The question considered here is which biaxial strain in its plane brings the band gap of PbSeO3 (single layer) to 3.600 eV, to within 0.006 eV. It is answered by calculations in GPAW with PBEsol. Runs were possible at -0.75, 0, +0.75 and +1.5 % only, and the discussion below is confined to these settings.

At 0 %, the initial calculation yields a value of 3.691 eV. The value lies above the target. To establish the direction of the dependence, the calculation is repeated at -0.75 %, where the result is 3.728 eV. The straight line defined by the last two results crosses the target at roughly +1.84 %. The run at +1.5 %, the nearest setting, gives 3.601 eV. With this result, the target of 3.600 eV is met within the tolerance, and the search concludes after three runs.

All calculations discussed in this section are summarised below in chronological order.

| strain (%) | band gap (eV) |
|---|---|
| 0 | 3.691 |
| -0.75 | 3.728 |
| 1.5 | 3.601 |